At which biaxial strain in the (001) plane does HfSnO4 (Cmmm) reach a band gap of 3.994 eV, within 0.009 eV? We determine this by HSE06 calculations with VASP 6.6.1. The calculations used structures that had first been relaxed with PBEsol. In this protocol, the allowed settings are fixed to -1, -0.5, 0, +0.5 and +1 %. Intermediate settings cannot be run.

At -1 %, the first calculation gives 4.178 eV.

Because the opening run was made at an extreme setting and already gave a value that is too high, the search can only move in one direction. We continue with -0.5 %, which yields 4.135 eV.

A straight line through the last two runs reaches the target at about +1.14 %. The nearest available setting is +1 %, which gives 3.999 eV.

That is close enough to the target, and no further run is needed.